The search covers 14 films with (110) faces that contain sulfur. Its aim is an electron affinity of 4.100 eV, within 0.090 eV. Each step is one calculation with HSE06@PBE in GPAW. Relaxation of the structures was done separately, with PBE.

Earlier calculations provide the band gap for all candidates. The table gives them.

\begin{tabular}{lrrr}
\hline
candidate & crystal structure & film & band gap (eV) \\
\hline
Si5Te2S8(110) & – & 10 Å, Te at the surface & 2.498 \\
Y2Si2SO6(110) & – & 11 Å, S at the surface & 5.421 \\
HfSnS4(110) & Imma & 10.4 Å & 1.878 \\
Cd2TeS(110) & – & 9 Å, S at the surface & 1.561 \\
AgPS3(110) & C2/m & 11.3 Å & 2.662 \\
Si5Se2S8(110) & – & 10 Å, Se at the surface & 3.135 \\
Pb3SeS2(110) & I4/mmm & 9.1 Å & 1.364 \\
LiGaS2(110) & I-42d & 8.0 Å & 3.846 \\
Na2S(110) & antifluorite & 7.0 Å & 2.907 \\
CaSO4(110) & F-43m & 6.0 Å & 6.826 \\
Cd7Te2S5(110) & – & 15 Å, Te at the surface & 1.328 \\
Si4SO7(110) & – & 12 Å, S at the surface & 4.348 \\
ZnS(110) & zinc blende & 3.8 Å & 3.942 \\
Cd2SeS(110) & – & 9 Å, S at the surface & 2.071 \\
\hline
\end{tabular}

For films with (110) faces that contain sulfur, the band gap and the electron affinity tend to move in opposite directions. A larger band gap usually means a smaller electron affinity. The search uses this pattern.

Candidate one is CaSO4(110). The calculated value is 1.931 eV.

This is below the target. The next candidate should have a smaller band gap. The choice is Na2S(110) (2.907 eV), which gives 2.293 eV.

A result that is too low calls for a smaller band gap. The candidate Cd7Te2S5(110) has 1.328 eV. It yields 4.126 eV.

This is the crystal sought. The search stops after three runs.